Among 13 crystals that contain niobium, one was sought whose volume per atom came to 19.75 Å³, to within 0.30 Å³. The candidates were calculated one by one with PBE+D3(BJ), using VASP. The values of the mean atomic mass, known in advance for each candidate, are collected below.

```
candidate,mean atomic mass (u)
TaNbCl8 (C2),55.75
NbPtS4 (P2/m),69.37
NbW3Se3S5 (Cm),86.80
Nb2Te2SeS (P3m1),92.01
NbBiBr8 (C2/m),94.11
ZrNbSe4 (P-3m1),83.34
Nb3Te4Se2 (P3m1),105.23
Nb2WSnSe8 (Imm2),93.34
NbSbAs2Cl2 (P3m1),72.57
Nb2VWS8 (P3m1),56.42
LiNbSb2O6 (P4mm),43.94
NbPtS4 (C2/m),69.37
NbSbP2I2 (P-6m2),88.40
```

Earlier results for crystals that contain niobium had shown that those with a higher mean atomic mass mostly had a larger volume per atom, and this guided the choice.

The search began with NbBiBr8, which gave 32.14 Å³. The value lay above the target. The next candidate therefore had a lower mean atomic mass: TaNbCl8, with 55.75 u, which gave 24.46 Å³. Too high a value led to LiNbSb2O6, whose mean atomic mass of 43.94 u was lower. The calculation gave 14.42 Å³. The search ended without a match. Taken together with the rule that had guided it, the results indicated that the desired crystal would have its mean atomic mass between 43.94 u and 55.75 u, yet none of the candidates still untried fell within that range. The nearest value obtained was that of TaNbCl8, at 24.46 Å³.